This memo reports a search for the pressure at which TaVN2 (P-6m2) has a lattice parameter c of 5.478 Å, to within 0.002 Å. All runs use PBEsol in Quantum ESPRESSO 7.5. Only the following settings can be checked: 0, 3, 6 and 12 GPa.

Starting at 0 GPa yields 5.490 Å. At this stage the value is too high. Given that pressure usually shortens the lattice parameters, 6 GPa is the setting to try. It returns 5.465 Å.

On a linear estimate the target lies at about 2.9 GPa. Running at the nearest available setting, 3 GPa, yields 5.477 Å. The result meets the target (5.478 Å) within tolerance. Search complete.